Calculations with PBE+D4 in VASP were used to determine the share of In replaced by Al for which InP (zinc blende) reaches a Young's modulus of 105 GPa, within 2 GPa. The available runs are restricted to 0, 25, 50, 75 and 100 %, and intermediate settings were not computed.

The first run, at 100 %, gives 121 GPa. With the first run at an extreme setting giving too high a value, there was only one way to go, and 75 % was run next, giving 108 GPa. The last step helped but did not go far enough, so 25 %, further along, came next and gave 89 GPa. Between 25 % and 75 % the value passes the target, so 50 % is chosen next. The result is 99 GPa. The search ends without a match. The settings 50 % and 75 % are neighbours, and the target of 105 GPa falls between their results, yet both miss the tolerance. The closest result, 108 GPa, comes from 75 %. Interpolating linearly between the two suggests about 67 %.